Target: maximum zone-centre phonon frequency without LO shift of 826 cm⁻¹ for GeO2 (rutile), within 3 cm⁻¹. Setting to vary: pressure. Calculations with PBEsol in VASP. We can compute at 0, 3, 6 and 9 GPa and at no other settings.

Run 1, at 9 GPa, gives 864 cm⁻¹.

The value from the first run was too high. That run was already at an end of the available settings. So the search moves to the one side left. Next is 3 GPa, with 834 cm⁻¹.

A line through the last two points hits the target near 1.4 GPa. Closest option is 0 GPa. Got 817 cm⁻¹.

The search ends here. The results for 0 GPa and 3 GPa bracket 826 cm⁻¹, but both miss the tolerance. 3 GPa comes closest with 834 cm⁻¹. A line through the two results hits 826 cm⁻¹ near 1.6 GPa.